**The formation energy across crystals that contain carbon and the choice of a candidate**

The aim of this numerical experiment is to find, among 13 crystals that contain carbon, one whose formation energy is 1.0426 eV/atom within 0.0700 eV/atom. The formation energy is calculated with PBEsol in GPAW 26.7.0, one candidate at a time.

The following table lists the volume per atom of each candidate, as known from earlier calculations.

```
candidate     structure  volume per atom (Å³)
SiPb2C              R3m                23.808
ZrTa2C3            Immm                11.459
HfTiWC3            P3m1                10.759
InC            P6_3/mmc                15.860
ZrAlC2             R-3m                11.295
ZrInC2             P2/m                13.149
Hf4SiC             Imma                18.689
Si3GeC2N8            Pm                 9.314
Ru3SnC            Pm-3m                13.251
Zn3SiGe2C3S3       P31c                14.588
ZrHf2C2N          P-3m1                12.182
Ge4SnC             P3m1                20.960
Si11Ge2SnC2          Cm                18.210
```

For crystals that contain carbon, earlier results indicate that a larger volume per atom mostly comes with a higher formation energy, so the next candidate is picked accordingly.

The search starts with ZrHf2C2N, whose formation energy is calculated to be -1.3335 eV/atom. Since the result lies below the target, we turn to a crystal with a larger volume per atom, namely SiPb2C at 23.808 Å³. It gives 1.0808 eV/atom. That agrees with the target of 1.0426 eV/atom closely enough, so this is the crystal in question, and the search stops.